The question is which pressure gives CaLaTi2O6 (Fm-3m) a density of 5.169 g/cm³, with a tolerance of 0.008 g/cm³. SevenNet-0 calculations in SevenNet settle it. The choice is limited to 0, 1.5, 3, 4.5 and 6 GPa, since calculations are possible at these settings and at no others.

The search begins at 1.5 GPa, with a result of 5.129 g/cm³. It is known that pressure raises the density. Because the current value is too low, the next run used 4.5 GPa and obtained 5.213 g/cm³. By a straight line through the last two runs, the target lies at about 2.9 GPa. Taking the nearest setting, 3 GPa, the result is 5.172 g/cm³. Since the result is within the tolerance, the search ends.